### Tuning the product of resistivity and mean free path of Ti (fcc) by biaxial strain in the (111) plane

Objective: find the biaxial strain in the (111) plane at which the product of resistivity and mean free path of Ti (fcc) reaches 5.44 ×10⁻¹⁶ Ω m² within 0.01 ×10⁻¹⁶ Ω m². Each run is a PBEsol calculation in the unnamed plane-wave code. Runs are available only at the following settings: -0.8, 0, +0.8 and +1.6 %.

The first run is made at +0.8 % and gives 5.33 ×10⁻¹⁶ Ω m². This is below the target. One run does not show in which direction to move, so a second run is made at 0 %. It gives 5.27 ×10⁻¹⁶ Ω m². A straight line through the last two runs reaches the target at about +2.27 %. The nearest available setting is +1.6 %, which gives 5.44 ×10⁻¹⁶ Ω m². The tolerance is met. No further runs are made.